# Screening crystals of space group Pm by Young's modulus

Using PET-OMat-S in UPET, we go through 17 crystals of space group Pm one at a time, looking for a Young's modulus of 179.00 GPa within 10.00 GPa.

Here is the volume per atom for each candidate, taken from earlier calculations.

| candidate | volume per atom (Å³) |
|---|---|
| Hf5WMo2N8 | 11.167 |
| Nb2AlCoS2 | 15.461 |
| YAlGa2N4 | 12.991 |
| Zr3VRuMoSi3 | 16.432 |
| VSnN2F2 | 12.311 |
| Ti4GeSn2C | 19.276 |
| Ta3Ir4MoSi4 | 14.792 |
| Al3Ga4InSb6As2 | 29.145 |
| MnFe4Co | 11.317 |
| Hf3Nb2Mo3N8 | 11.127 |
| B4Sb2AsP | 15.418 |
| Al2GaTe2S2 | 26.499 |
| Sn6Pb2Te2Se5S | 29.974 |
| Hf3Ti2CrN6 | 10.583 |
| MgScGaSnN4 | 13.762 |
| Ca2ZnGe3H2 | 17.823 |
| Be2Ge2AsP3 | 18.441 |

For crystals of space group Pm, earlier results suggest a simple rule: a larger volume per atom mostly means a lower Young's modulus. We follow it here.

The first candidate, Hf3Nb2Mo3N8, comes out at 371.21 GPa.

Above the target, so we choose Ti4GeSn2C, whose volume per atom of 19.276 Å³ is larger, and obtain 37.64 GPa.

Drawing a straight line through the two latest results, we expect the target near a volume per atom of 15.823 Å³. We take Nb2AlCoS2 (15.461 Å³) and get 179.25 GPa.

That matches 179.00 GPa within the tolerance, so this crystal is our answer.